**Finding the pressure that sets the lattice parameter c of Ni6Cu2PdSn3 (P-3m1)**

This search finds the pressure for which the lattice parameter c of Ni6Cu2PdSn3 (P-3m1) equals 10.384 Å within 0.007 Å. Calculations: PBE, the unnamed code. Calculations exist for 0, 1.5, 3, 4.5 and 6 GPa and for no other settings.

The first run, at 3 GPa, gives 10.416 Å. The value so far is too high. Since pressure usually shortens the lattice parameters, the next setting is 6 GPa. It gives 10.354 Å. The linear estimate is about 4.5 GPa. We use 4.5 GPa, the nearest setting, and obtain 10.385 Å. That is close enough to 10.384 Å. The search stops after three runs.

The following table gives every run in sequence.

```json
[
  {"pressure (GPa)": 3, "c (Å)": 10.416},
  {"pressure (GPa)": 6, "c (Å)": 10.354},
  {"pressure (GPa)": 4.5, "c (Å)": 10.385}
]
```